We want to find the pressure at which the lattice parameter a of CuGe4Te2Se3 (I4mm) reaches 3.981 Å, within 0.004 Å. To answer this, we run calculations with PET-OMat-S in UPET. For this question, the available settings are 0, 1, 2, 3 and 4 GPa, and we cannot compute any values in between.

We start at 0 GPa and obtain 4.038 Å. The current value is too high, and pressure usually shortens the lattice parameters. The next setting is therefore 1 GPa. It returns 4.016 Å.

A linear estimate from the last two points puts the target at about 2.6 GPa. The closest setting available is 3 GPa, and it yields 3.978 Å. Since the value is within the tolerance, the search ends.